At what biaxial strain in the (110) plane does the density of Si5GeN8 (I-4) reach 3.729 g/cm³, within 0.008 g/cm³? We answer this with PBE calculations in VASP 6.6.1. Runs are limited to 0, +1, +2 and +3 %, and no intermediate settings are available.

The initial calculation at 0 % yields 3.838 g/cm³.

So far the value is too high. It is known that stretching a crystal usually lowers its density. The search therefore moves to +1 %, which gives 3.784 g/cm³.

From the last two runs, a linear estimate puts the target at roughly +2.0 %. The run at +2 %, the nearest available setting, gives 3.730 g/cm³.

With this, the target of 3.729 g/cm³ is met within the tolerance, and the search stops here.